Choosing among films that contain sulfur by electron affinity

Using the unnamed code with r2SCAN+SOC, we calculate the electron affinity of 8 films that contain sulfur, one at a time, looking for a value of 3.83 eV within 0.04 eV. The crystal structures had been relaxed with r2SCAN before these calculations were carried out. The table below lists the band gap of every candidate, taken from earlier calculations.

<table>
<tr><th>candidate</th><th>crystal structure</th><th>film</th><th>band gap (eV)</th></tr>
<tr><td>CuAsS(100)</td><td>Pnma</td><td>16.9 Å</td><td>0.18</td></tr>
<tr><td>InCdSbS(11-20)</td><td>R3m</td><td>8.8 Å</td><td>1.44</td></tr>
<tr><td>CuSiAsS(11-20)</td><td>R3m</td><td>9.4 Å</td><td>0.43</td></tr>
<tr><td>Ag2S(100)</td><td>P4_32_12</td><td>8.9 Å</td><td>1.21</td></tr>
<tr><td>Cu2GeS3(100)</td><td>Imm2</td><td>7.5 Å</td><td>0.33</td></tr>
<tr><td>LaHS(100)</td><td>P4/nmm</td><td>8.1 Å</td><td>1.66</td></tr>
<tr><td>HgGeS(11-20)</td><td>P3m1</td><td>7.1 Å</td><td>1.26</td></tr>
<tr><td>InBiS2(010)</td><td>P2_1/m</td><td>11.1 Å</td><td>0.63</td></tr>
</table>

Among films that contain sulfur, a larger band gap has mostly gone with a smaller electron affinity in earlier results. This helps us decide which candidate to try. We start with CuSiAsS(11-20). Its electron affinity is calculated to be 4.81 eV. The value lies above the target, and the next choice is therefore HgGeS(11-20), with a larger band gap of 1.26 eV. Its result is 4.26 eV. This is too high, so the next candidate should have a larger band gap: LaHS(100), with 1.66 eV. It gives 2.68 eV. A linear estimate from the last two results suggests a band gap of about 1.37 eV. Among those left, InCdSbS(11-20) is nearest, with 1.44 eV. Its result is 3.82 eV. That is within the tolerance, so the search ends here after four runs.